Which of 8 crystals that contain nitrogen has an estimated Vickers hardness of 7.35 GPa, within 1.00 GPa? I calculate the estimated Vickers hardness with LDA in Quantum ESPRESSO, one candidate at a time.

Earlier calculations give the formation energy of each candidate, listed in the table below.

| candidate | formation energy (eV/atom) |
|---|---|
| InN (zinc blende) | −0.20 |
| GaN (wurtzite) | −0.79 |
| Al2PN (P-4m2) | −0.87 |
| BN (zinc blende) | −1.61 |
| GaN (zinc blende) | −0.78 |
| Al3P2N (P3m1) | −0.67 |
| B2PN (P-4m2) | −0.49 |
| Al5GaN6 (P31m) | −1.57 |

I choose the next candidate using a trend from earlier results: in crystals that contain nitrogen, a higher formation energy mostly comes with a lower estimated Vickers hardness.

For Al2PN, the first crystal I calculate, the result is 9.48 GPa. Too high, so the next candidate should have a higher formation energy. I pick GaN (wurtzite), with −0.79 eV/atom, which gives 17.11 GPa. The rule of thumb fails for GaN (wurtzite): its result lies further from the target. So the formation energy is only part of the picture, and I keep searching. Since the value is too high, I choose a crystal with a higher formation energy, namely Al3P2N at −0.67 eV/atom. Its result is 7.54 GPa. With this crystal I have found the one with 7.35 GPa, after three runs in all.